# Finding the pressure at which Al2PN (P3m1) reaches a given volume per atom

The task is to determine at which pressure the volume per atom of Al2PN (P3m1) comes to 14.25 Å³ within 0.10 Å³. Each run is a PBE calculation in GPAW 26.7.0. Runs are available only at 0, 5, 10, 15 and 20 GPa, and no intermediate settings may be used.

At 0 GPa, the starting point, the result is 15.34 Å³.

So far the value is too high. Since pressure lowers the volume per atom, the next setting should lie on the side that corrects this, and we therefore try 10 GPa, which gives 14.20 Å³. The result is within the tolerance of the target, so we stop here, having made two runs.